Finding a target minimum direct gap among crystals that contain tellurium

This section records a search among 12 crystals that contain tellurium for one with a minimum direct gap of 2.95 eV, within 0.20 eV. Each candidate was calculated in turn with HSE06@PBE in GPAW. All calculations start from structures that I relaxed earlier with PBEsol.

The mean atomic mass of each candidate is already known and is listed below.

```
candidate,structure,mean atomic mass (u)
BeTe,zinc blende,68
Rb2TeI3Cl3,R3m,87
Na2Te,antifluorite,58
Ge3SnTe4,Cm,106
Ge2PbTe2Se,P3m1,114
MgZnHg3Te5,Cm,133
CdSnTe2,P-4m2,122
MgCdTe2,R3m,98
Ba2SrTeO6,R-3,59
La2TeO6,R-3,56
MgHg2Te3,I-4m2,135
Ge3PbTe4,Cm,117
```

For crystals that contain tellurium, earlier results indicate that a higher mean atomic mass mostly goes with a smaller value of minimum direct gap, and I chose the candidates with this in mind. A first run for Ba2SrTeO6 gives 5.39 eV. The result lies above the target, so the next candidate was MgCdTe2, with a higher mean atomic mass of 98 u. Its result is 2.10 eV. A straight line through the last two results puts the target at a mean atomic mass of about 88 u. Of the remaining candidates, Rb2TeI3Cl3 comes closest (87 u), and it gives 2.86 eV. So this is the crystal that the search was meant to find, reached after three runs.